**Target density for Sr2TiRuO6 (I4/m): a search over biaxial strain in the (001) plane**

At which biaxial strain in the (001) plane does the density of Sr2TiRuO6 (I4/m) come to 5.563 g/cm³, within 0.010 g/cm³? Calculations with SevenNet-0, run in SevenNet 0.13.0, are used to settle this. The available settings are -1.2, 0, +1.2 and +2.4 %, and runs at any other setting are not possible.

The first run, at 0 %, gives 5.643 g/cm³.

It is known that stretching a crystal usually lowers its density. With the value so far too high, the workflow continues on the side this indicates and calculates +1.2 %, which yields 5.568 g/cm³.

This meets the target within the allowed tolerance, and the search ends with two runs in total.